### The film height of Bi2Sb4Te6Se3 (single layer) as a function of biaxial strain in its plane

The aim is to determine at which biaxial strain in its plane the film height of Bi2Sb4Te6Se3 (single layer) reaches 7.09 Å, within 0.01 Å. This is addressed with calculations at the PBE level in GPAW. Calculations are available only at 0, +1, +2 and +4 %.

Initially, a run is made at 0 %. It returns 7.23 Å. A value that is too high at the very edge of the range leaves only one direction open. Accordingly, +1 % is tried next, with a result of 7.16 Å.

A straight line through the two most recent results suggests the target near +2.0 %. The closest available setting is at +2 %, and there the value is 7.09 Å. This lies within the tolerance, and no further runs are required.

All runs are listed in the following table in the order of their execution.

| strain (%) | height (Å) |
|---|---|
| 0 | 7.23 |
| 1 | 7.16 |
| 2 | 7.09 |